Target: a lattice parameter c of 6.6519 Å for Hf2GeSnO8 (Immm), within 0.0060 Å. Variable: pressure. Method: PBEsol in the unnamed code. Runs are possible only at the following settings: 0, 2.5, 5, 7.5 and 10 GPa.

A first calculation at 0 GPa gives 6.7142 Å. The current value is too high. Since pressure usually shortens the lattice parameters, the next run moves to 2.5 GPa, which gives 6.6838 Å. A straight line through the last two runs reaches the target at about 5.1 GPa. The nearest available setting is 5 GPa, which gives 6.6551 Å. That lies within the tolerance, so no further run is needed. Total: three runs.